The question here is at which biaxial strain in the (0001) plane the volume per atom of RbCd4As3 (R-3m) reaches 28.57 Å³, within 0.05 Å³. We answer it with calculations using PBE in VASP 6.6.1. Keep in mind that runs exist for -1, 0, +1 and +2 % only.

We start at -1 %, which gives 27.88 Å³. Given that the value is too low and that stretching a crystal usually gives it more volume, the appropriate next setting is 0 %. It yields 28.24 Å³. A straight line through the two latest points meets the target at roughly +0.9 %, so the next run is at the nearest available setting, +1 %. It yields 28.60 Å³. This is within the tolerance, so the search stops here.

The runs described so far are summarised below, in the order in which they were made.

```
strain (%)	volume per atom (Å³)
-1	27.88
0	28.24
1	28.60
```